Calculations with PBEsol, performed in the unnamed plane-wave code, are used to determine the strain along [100] under uniaxial stress at which the mean nearest-neighbour distance of Al2In2S5O (C2) equals 2.254 Å to within 0.001 Å. Within this study, a crystal can be evaluated at -2, -1, 0, +1 and +2 % only.

The search begins at 0 %, where the result is 2.249 Å.

So far the value is too low. It is known that stretching a crystal usually moves its atoms apart. The search therefore moves to +1 %, and the result is 2.252 Å.

According to a linear estimate based on the last two runs, the target should be met at about +1.7 %. At +2 %, the nearest setting that can be used, the result is 2.254 Å.

This value satisfies the tolerance, and the search therefore ends.